At which biaxial strain in the (001) plane does the density of TaNbO5 (Pm) come to 6.01 g/cm³, within 0.01 g/cm³? I answered this with LDA calculations in SIESTA. Runs can be done at 0, +0.8, +1.6 and +2.4 % and at no other setting.

My first run was at +0.8 %. It gave 6.14 g/cm³. The current value is too high. Stretching a crystal usually lowers its density, so I chose +1.6 % as the next setting. It gave 6.08 g/cm³. A linear estimate from the last two runs points to about +2.53 %. I used +2.4 %, the closest available setting, and it gave 6.01 g/cm³. Since this lies within the tolerance, no further runs were needed. The search took three runs in total.